From 9 crystals of space group F-43m, a crystal with a maximum zone-centre phonon frequency without LO shift of 990.7 cm⁻¹, within 30.0 cm⁻¹, was sought. Each candidate was calculated individually with PET-MAD-S 1.6 in UPET. For all candidates, the mean atomic mass had been determined previously. The values are listed below.

```
candidate  mean atomic mass (u)
NaInGeF6                  36.05
Sc2CuSn                   68.04
Zn4WO7                    46.45
CaLiGa2                   46.62
BaAlAgH6                  30.91
MgZrAlIr                  83.68
LuYMgOs                  119.60
BaLaCd4                  120.98
CuAgPdBi                 121.70
```

For crystals of space group F-43m, previous results indicated that a higher mean atomic mass was mostly accompanied by a lower maximum zone-centre phonon frequency without LO shift. This trend was used to choose the next candidate. The initial candidate, CuAgPdBi, gave a maximum zone-centre phonon frequency without LO shift of 116.2 cm⁻¹. The value was below the target. A crystal with a lower mean atomic mass, CaLiGa2 at 46.62 u, was calculated next and yielded 292.4 cm⁻¹. The next candidate, BaAlAgH6, was chosen for its lower mean atomic mass of 30.91 u, because the previous value was too low. It gave 1469.4 cm⁻¹. According to a linear estimate, the target corresponded to a mean atomic mass of about 37.30 u. The next candidate was NaInGeF6 (36.05 u), which gave 599.6 cm⁻¹. No further candidate was calculated. Taken together, the results and the search rule indicated mean atomic mass between 30.91 u and 36.05 u for the wanted crystal, yet no untried candidate had a value there. Of all the results, that of NaInGeF6 came closest, with 599.6 cm⁻¹.